Using SCAN in VASP, I calculate the band gap of 13 crystals that contain indium one at a time until one reaches 0.56 eV within 0.09 eV. I took the structures from an earlier relaxation with PBE. The candidates and their known mean atomic mass are as follows.

| candidate | mean atomic mass (u) |
|---|---|
| YSc4AlInN7 (Imm2) | 36.3 |
| In5BSbAs4P (Pm) | 86.4 |
| ScAl2InN4 (P-42m) | 33.7 |
| Ga2In4AsP5 (Pm) | 69.0 |
| In2SbN (P3m1) | 91.4 |
| Ga3In5N8 (P-4) | 56.0 |
| AlIn3P4 (Amm2) | 61.9 |
| Ga3InO6 (Cm) | 42.0 |
| GaIn4As5 (Imm2) | 90.4 |
| KInTe2 (I4/mcm) | 102.3 |
| GaInAsN (R3m) | 68.4 |
| Ga3In3As2N4 (P3m1) | 63.3 |
| ScAlIn2N4 (Cm) | 44.7 |

In earlier results for crystals that contain indium, the band gap mostly went down when the mean atomic mass went up. This guides the search.

The first candidate is GaIn4As5, with a band gap of 0.00 eV. Since this falls short, the next candidate should have a lower mean atomic mass. I choose Ga2In4AsP5, at 69.0 u, and get 0.62 eV. That matches the target of 0.56 eV within the tolerance, and I stop after two runs.